## Finding the biaxial strain in the (001) plane that gives TiNbSbO6 (P-1) a chosen volume per atom

The task is to find the biaxial strain in the (001) plane at which TiNbSbO6 (P-1) has a volume per atom of 12.138 Å³, to within 0.020 Å³. The calculations use PET-MAD-S 1.6 in UPET 0.3.1. Only the following settings are available for runs: -1, -0.5, 0, +0.5 and +1 %.

The run at +1 % comes first and gives 12.481 Å³. Our current result is too high. We know that stretching a crystal usually gives it more volume, and this tells us to move to 0 %. There the value is 12.317 Å³. A straight line through the last two runs reaches the target at about -1.09 %. The nearest available setting is -1 %, which gives 12.147 Å³. Since this is within the tolerance, the search is finished after three runs.